## The share of Pt replaced by Cu required for a prescribed mean nearest-neighbour distance in CoPtO2 (R-3m)

For CoPtO2 (R-3m), I determine with PBEsol calculations in VASP the share of Pt replaced by Cu at which the mean nearest-neighbour distance comes to 1.9133 Å within 0.0030 Å. I could only run calculations at 0, 25, 50, 75 and 100 %, so the answer is restricted to these settings.

I start at 25 % and obtain 1.9054 Å. Since the result is too low and one run does not indicate the direction, I add a run at 0 %, which gives 1.9131 Å. The result agrees with 1.9133 Å within the tolerance, which concluded the search. In total I made two runs.